In this example we ask at which pressure the density of Ta (bcc) reaches 17.36 g/cm³, within 0.02 g/cm³. We answer the question with calculations using PBEsol in the unnamed code. It should be kept in mind that runs are possible at 0, 1.5, 3 and 4.5 GPa and at no other settings.

To begin with, we try 0 GPa, and the result is 17.01 g/cm³. The current value is too low. From physics we expect the following: pressure raises the density. Following this, we continue with 1.5 GPa and obtain 17.13 g/cm³. Assuming a straight line through the two most recent points, we expect the target at about 4.4 GPa. The run at 4.5 GPa, the nearest available setting, gives 17.36 g/cm³. Since this value is close enough to the target of 17.36 g/cm³, the search is complete. It took three runs.